### Screening crystals of space group P3m1 for a target minimum direct gap

Using PBE in GPAW 26.7.0, we calculate the minimum direct gap of 11 crystals of space group P3m1 one by one until we find a minimum direct gap of 1.230 eV within 0.090 eV. Before starting, it helps to collect what earlier calculations tell us about the volume per atom of each candidate:

```
candidate    volume per atom (Å³)
Zn5CdS6                    21.047
MgZnPI                     29.429
LiSbTeSe                   26.148
La2YAlO6                   14.352
AlIn2As2P                  26.372
Al2GaN3                    11.208
ZnPbTeSe                   34.596
SrTiO3                     12.822
BaAlSiH                    21.307
Al5Ga3As8                  23.729
BeCd3Te2Se2                29.325
```

Among crystals of space group P3m1, a larger volume per atom has so far mostly gone with a smaller minimum direct gap. This guides the choice of the next candidate.

The first calculation, for Al5Ga3As8, gives 0.799 eV. The result is below target, so Zn5CdS6, with a smaller volume per atom of 21.047 Å³, is next. It gives 1.516 eV. Fitting a straight line to the last two results points to a volume per atom of about 22.117 Å³. The nearest candidate left is BaAlSiH with 21.307 Å³, and we find 1.184 eV. The search ends here, since this is the crystal we wanted.